**Platinum-doped crystals: selection by change in volume per atom**

This search looks for a crystal among 10 platinum-doped crystals whose change in volume per atom comes to 2.02 %, to within 0.10 %. Each is calculated in turn with LDA in VASP.

Earlier calculations supply distance to the site's neighbours for all candidates, listed below.

| candidate | crystal structure | defect | mean distance to neighbours (Å) |
|---|---|---|---|
| W | bcc | Pt-doped, cell of 32 atoms | 2.756 |
| GaCuSe2 | I-42d | Pt-doped, +0.75% biaxial strain in the (001) plane, cell of 32 atoms | 2.438 |
| Ag | fcc | Pt-doped, cell of 27 atoms | 2.818 |
| Co3NiSi8 | Pmmm | Pt-doped, cell of 24 atoms | 2.443 |
| Al10CoMo | R-3 | Pt-doped, cell of 48 atoms | 2.774 |
| Fe7Co | Im-3m | Pt-doped, cell of 32 atoms | 2.480 |
| AuPd | R-3m | Pt-doped, cell of 32 atoms | 2.776 |
| VMnO4 | Cmmm | Pt-doped, cell of 24 atoms | 1.971 |
| Al6CuAg | P4/mmm | Pt-doped, cell of 32 atoms | 2.766 |
| AlCu3 | Fm-3m | Pt-doped, cell of 32 atoms | 2.539 |

Among platinum-doped crystals, earlier results link a larger distance to the site's neighbours to a smaller change in volume per atom in most cases. The search uses this to pick the next candidate.

Pt-doped Al6CuAg is run first and gives 0.13 %. This lies below the target. A crystal with a smaller distance to the site's neighbours is tried next: Pt-doped Co3NiSi8, at 2.443 Å. The result is 3.14 %. A straight line through the last two results puts the target at a distance to the site's neighbours of about 2.563 Å. Closest remaining: Pt-doped AlCu3 (2.539 Å), giving 1.20 %. Linear estimate: distance to the site's neighbours near 2.498 Å. Pt-doped Fe7Co, at 2.480 Å, is nearest among those left and gives 1.87 %. Search closed without a match. From the results so far and the selection rule, the wanted crystal should have a distance to the site's neighbours between 2.443 Å and 2.480 Å, but none of the untried candidates falls in that range. Closest result: 1.87 % for Pt-doped Fe7Co.